At what biaxial strain in the (001) plane does the volume per atom of InFe2AgTe4 (I-42m) come to 28.56 Å³, within 0.02 Å³? To answer this, we ran calculations with PBEsol in VASP at a sequence of settings. The calculations could only be carried out at -1.5, -0.75, 0, +0.75 and +1.5 %, so the answer has to be read from these settings.

The search opened with a run at +0.75 %, which gave 28.89 Å³. The value obtained so far was too high, and since stretching a crystal usually gives it more volume, the search moved to −0.75 %, which gave 28.67 Å³.

A straight line through the last two runs reaches the target at about −1.50 %. The nearest available setting is −1.5 %, and the run there gave 28.55 Å³. This lies within the tolerance, so the search ended here after three runs.